Finding the pressure at which Si7Ge (Amm2) reaches a given lattice parameter a

The task is to determine the pressure that brings the lattice parameter a of Si7Ge (Amm2) to 3.7994 Å, allowing a deviation of 0.0040 Å. Each run is a PET-OMAD-S calculation in UPET 0.3.1. Consider only 0, 1.5, 3, 4.5 and 6 GPa, since runs at any other setting are not possible here.

A first calculation at 1.5 GPa gives 3.8380 Å. With the value too high, the next setting is chosen on the side indicated by the fact that pressure usually shortens the lattice parameters. This is 3 GPa, and the result is 3.8181 Å.

A straight line through the last two runs reaches the target at about 4.4 GPa. The nearest available setting is 4.5 GPa, which gives 3.7994 Å. Since this agrees with the target 3.7994 Å within the tolerance, the search stops here.